Target: a mean nearest-neighbour distance of 3.6691 Å for Cs5RbBr6 (P2/m), within 0.0020 Å. Parameter: strain along [100] under uniaxial stress. Method: PW91 in SIESTA 5.4.2. Calculations are available only at the following settings: -2.4, -1.6, -0.8 and 0 %.

The first run, at 0 %, gives 3.7123 Å.

Stretching a crystal usually moves its atoms apart, and the value so far is too high. The next run accordingly uses -0.8 % and yields 3.7015 Å.

The last step went in the right direction but not far enough, so the next run is at -2.4 %. It gives 3.6699 Å.

This meets the target of 3.6691 Å within the tolerance, and the search stops here.